Our question: which of 9 crystals that contain magnesium has an effective electron mass of 0.631 mₑ, within 0.020 mₑ? We calculate the effective electron mass for one candidate at a time, with PBEsol in VASP.

The table below lists the band gap for each candidate. These values come from earlier calculations.

| candidate | band gap (eV) |
|---|---|
| MgPbP2 (I-42d) | 0.4 |
| MgZnO2 (Ima2) | 1.7 |
| LaMgScO4 (I4mm) | 2.7 |
| CaMg5Se6 (Cm) | 2.5 |
| MgZnCd3Te5 (R3m) | 0.8 |
| Ba2MgS3 (P-3m1) | 1.9 |
| LuMgScO4 (I4mm) | 2.7 |
| MgAg2GeTeS3 (Cc) | 0.7 |
| Mg2Zn6TeSeS6 (Cm) | 0.6 |

For crystals that contain magnesium, past results show a trend. When the band gap is larger, the effective electron mass is mostly larger as well. We let this guide the search.

The first candidate is MgZnO2. Its effective electron mass comes out at 0.249 mₑ. To bring the value up, the next candidate has a larger band gap: LaMgScO4 (2.7 eV). The result is 0.632 mₑ. This crystal meets the target, 0.631 mₑ, and we stop after two runs.